Reaching a target mean nearest-neighbour distance in MnFeCo2Ni4 (C2/m) by varying the strain along [001] under uniaxial stress

We want the strain along [001] under uniaxial stress at which MnFeCo2Ni4 (C2/m) has a mean nearest-neighbour distance of 2.42 Å. A deviation of up to 0.01 Å is acceptable. The calculations use PBEsol in VASP 6.6.1. Only the settings -3.6, -2.4, -1.2 and 0 % are open to us.

The search starts at 0 %, which gives 2.46 Å. So far the value is too high. We know that stretching a crystal usually moves its atoms apart. The search therefore moves to -1.2 %. The result is 2.45 Å.

We moved in the right direction, but too little. The next setting, -3.6 %, goes further. The result is 2.39 Å. A straight line through the last two runs reaches the target at about -2.4 %. The nearest available setting is -2.4 %. It gives 2.42 Å. At -2.4 % the result is 2.42 Å, close enough to 2.42 Å. We stop here, after four runs.